Problem: which of 14 crystals of space group I4/mmm has a maximum zone-centre phonon frequency without LO shift of 305.8 cm⁻¹, within 20.0 cm⁻¹? The maximum zone-centre phonon frequency without LO shift is calculated for one candidate at a time with PBE in VASP 6.6.1. From earlier calculations we already have the mean nearest-neighbour distance for every candidate:

| candidate | mean nearest-neighbour distance (Å) |
|---|---|
| WGe2 | 2.704 |
| Sc2InN3 | 2.238 |
| Mg2Sn2PbS5 | 2.638 |
| Al2Co | 2.506 |
| Pd2Si | 2.483 |
| Na2NiO2 | 1.965 |
| ZrAl3 | 2.839 |
| YAu2P2 | 2.622 |
| SrO2 | 1.886 |
| CoCu2 | 2.492 |
| Al3Mo | 2.691 |
| CaAl2 | 2.940 |
| Cs2SnI4Br2 | 3.110 |
| TaSi2 | 2.689 |

For crystals of space group I4/mmm, a larger mean nearest-neighbour distance mostly goes with a lower maximum zone-centre phonon frequency without LO shift, as earlier results show. We use this to choose.

Starting with CoCu2, the calculation gives a maximum zone-centre phonon frequency without LO shift of 236.1 cm⁻¹. To bring the value up, the next candidate has a smaller mean nearest-neighbour distance: Pd2Si (2.483 Å). It returns 311.0 cm⁻¹. That result matches the target of 305.8 cm⁻¹, and the search stops after two runs.